The task is to find the strain along [001] under uniaxial stress that gives C (diamond) a minimum direct gap of 7.106 eV within 0.030 eV. Each run is a G0W0@PBEsol calculation in VASP 6.6.1. Before these calculations, the structures had been relaxed with PBE. We can run the calculations at -3, -2, -1 and 0 % and at no other setting.

The first run is at -2 % and gives 6.941 eV. The result lies below the target, so a second point is needed to find the direction. At -1 % the value is 7.126 eV. That result is within the tolerance of the target, which ends the search. The runs, interpolated, place exactly 7.106 eV at around -1.11 %.